## A search over biaxial strain in the (001) plane for a chosen volume per atom of AlGaIn2N4 (Cm)

To find the biaxial strain in the (001) plane at which AlGaIn2N4 (Cm) had a volume per atom of 13.480 Å³, within 0.020 Å³, a series of SevenNet-l3i5 calculations was run in SevenNet. The calculations were restricted to the settings -1, 0, +1 and +2 %, and no other values were accessible.

The first run, at −1 %, gave 13.332 Å³. The value so far was too low. Since stretching a crystal usually gives it more volume, the next run used +1 %, which gave 13.633 Å³.

A straight line through the last two runs reached the target at about 0.0 %. The nearest available setting was 0 %, which gave 13.483 Å³. Since this fell within the tolerance, the search stopped after three runs.